## Strain along [0001] under uniaxial stress as a handle on the uniaxial stress of BeO (wurtzite)

So, for BeO (wurtzite), we're looking for the strain along [0001] under uniaxial stress where the uniaxial stress comes out at 13.39 GPa, within 1.00 GPa. Each run is a PBEsol calculation in Quantum ESPRESSO 7.5. Our options for the calculation are -3, -1.5, +1.5 and +3 %. Any answer has to be one of these.

The first run, at -1.5 %, gives -6.76 GPa.

So far the result is too low. We know that more stretching needs more tensile stress. That points us to +1.5 %, which comes out at 6.59 GPa.

A linear estimate from the last two runs points to about +3.0 %. Taking the nearest available setting, +3 %, we get 12.90 GPa.

So we are within the tolerance of the target and can stop here.